**Identification of a crystal with a prescribed formation energy among crystals that contain titanium**

Calculations with LDA in GPAW are performed on one candidate at a time to find which of 11 crystals that contain titanium has a formation energy of -0.79 eV/atom, within 0.10 eV/atom.

For each candidate, the mean nearest-neighbour distance obtained in earlier calculations is given in the table below.

<table>
<tr><th>candidate</th><th>mean nearest-neighbour distance (Å)</th></tr>
<tr><td>Ti2AlB6 (R-3m)</td><td>1.921</td></tr>
<tr><td>TiSiO4 (I-4m2)</td><td>1.790</td></tr>
<tr><td>TiMoSi2 (Pmmm)</td><td>2.532</td></tr>
<tr><td>TiGeO4 (I-4m2)</td><td>1.889</td></tr>
<tr><td>Mg2HfTiO6 (R3)</td><td>1.953</td></tr>
<tr><td>TiGe3O8 (Imm2)</td><td>1.799</td></tr>
<tr><td>TiTaNbC3 (P3m1)</td><td>2.176</td></tr>
<tr><td>Ba2TiSnO6 (Fm-3m)</td><td>2.144</td></tr>
<tr><td>TiAlCu2 (Heusler)</td><td>2.554</td></tr>
<tr><td>TiNbMn4 (P6_3mc)</td><td>2.437</td></tr>
<tr><td>TiVGe2 (Pmm2)</td><td>2.605</td></tr>
</table>

Earlier results for crystals that contain titanium show that those with a larger mean nearest-neighbour distance mostly have a higher formation energy. This trend was used to guide the choice of candidates. Calculation of Mg2HfTiO6 as the first candidate yields -3.40 eV/atom. This result is too low, so a crystal with a larger mean nearest-neighbour distance is taken next: TiVGe2, with a mean nearest-neighbour distance of 2.605 Å. It gives -0.37 eV/atom. A straight line through the last two results places the target at a mean nearest-neighbour distance of about 2.515 Å. Of the remaining candidates, TiMoSi2 comes nearest (2.532 Å) and gives -0.42 eV/atom. To lower the result, a crystal with a smaller mean nearest-neighbour distance is selected: TiNbMn4 (2.437 Å). Its calculation yields -0.27 eV/atom. The result for TiNbMn4 moved away from the target, contrary to the rule of thumb, so the mean nearest-neighbour distance alone does not decide the outcome. The search is nevertheless continued. To lower the result, a crystal with a smaller mean nearest-neighbour distance is selected: TiTaNbC3 (2.176 Å). Its calculation yields -0.79 eV/atom. The target of -0.79 eV/atom is reached within the tolerance, and the search was completed after five runs with this crystal.